The 11 candidates are crystals of space group P2_13 that contain platinum, and the aim is a lattice parameter a of 5.54 Å within 0.09 Å. Calculations use PBEsol in VASP 6.6.1, one candidate per run.

The candidates, with their known mean atomic mass:

| candidate | mean atomic mass (u) |
|---|---|
| CaPt | 117.58 |
| BaPtPb | 179.87 |
| BaPtBi | 180.46 |
| PtSnS | 115.28 |
| LiPt | 101.01 |
| BaPtAs | 135.78 |
| BaPtGe | 135.01 |
| PtBiSe | 161.01 |
| PtGe | 133.86 |
| PtSi | 111.58 |
| MgPt | 109.69 |

The choice was guided by earlier results for crystals of space group P2_13 that contain platinum: where the mean atomic mass is higher, the lattice parameter a is mostly larger as well. First candidate: LiPt. Result: 4.70 Å. Too low. Next comes CaPt, whose mean atomic mass is higher (117.58 u). Result: 5.51 Å. With this, a crystal matching the target of 5.54 Å is identified. The search ends here.